## Finding the biaxial strain in the (10-10) plane that gives FeCo2 (R3m) a target volume per atom

The aim is to find the biaxial strain in the (10-10) plane at which FeCo2 (R3m) has a volume per atom of 10.94 Å³, to within 0.04 Å³. Calculations use PBEsol in VASP. The choice of setting is limited to -3, -1.5, 0, +1.5 and +3 %.

A first calculation at 0 % yields 11.03 Å³.

The last result is too high, and stretching a crystal usually gives it more volume. The next setting is -1.5 %. It yields 10.82 Å³. The target of 10.94 Å³ lies between the results for -1.5 % and 0 %, which are neighbouring settings. Neither result is within the tolerance. The closest is 0 %, with 11.03 Å³. A straight line between the two results reaches the target at about -0.6 %.